Strain along [001] under uniaxial stress required for a target volume per atom in MnCo4Ni3 (P-4m2)

The question was at which strain along [001] under uniaxial stress the volume per atom of MnCo4Ni3 (P-4m2) reached 11.159 Å³, within 0.006 Å³. It was answered with MEAM calculations in LAMMPS 22 Jul 2025. Runs were available for -2, -1, 0, +1 and +2 %, and only for these.

At +2 %, the starting point, the result was 11.196 Å³.

The value so far was too high. Because stretching a crystal usually gives it more volume, the next run used 0 %, which gave 11.131 Å³.

The straight line through the last two points crossed the target at about +0.9 %. At +1 %, the nearest setting, the result was 11.163 Å³.

The search ended here, since the result was within the tolerance.